Finding the biaxial strain in the (0001) plane that gives CaAgGe (P-62m) the wanted mean nearest-neighbour distance

For CaAgGe (P-62m), I'm looking for the biaxial strain in the (0001) plane that gives a mean nearest-neighbour distance of 2.8537 Å ± 0.0010 Å, using vdW-DF-C09 in SIESTA. The runs are limited to the following settings: 0, +0.5, +1 and +1.5 %.

Run 1 at 0 % comes out at 2.8256 Å.

Stretching a crystal usually moves its atoms apart. Given that the value is too low, +0.5 % is the sensible next setting, and it gives 2.8343 Å.

The last two runs, joined by a straight line, hit the target at roughly +1.61 %. +1.5 % is the nearest setting I can use, and it gives 2.8532 Å.

Done. At +1.5 % the result is 2.8532 Å, within range of 2.8537 Å, after three runs.